At which biaxial strain in the (0001) plane does the density of Li2TaNbO6 (R-3) reach 5.863 g/cm³, within 0.020 g/cm³? Answered by PET-OMAD-S calculations in UPET 0.3.1. Choice of setting is restricted to -2.4, -1.2, 0, +1.2 and +2.4 %.

The first setting, 0 %, gives 6.031 g/cm³. The value is too high. Since stretching a crystal usually lowers its density, the next setting is +1.2 %, which gives 5.945 g/cm³. A straight line through the last two runs reaches the target near +2.3 %. The nearest available setting is +2.4 %, which gives 5.858 g/cm³. That meets the target of 5.863 g/cm³ within tolerance after three runs. Search complete.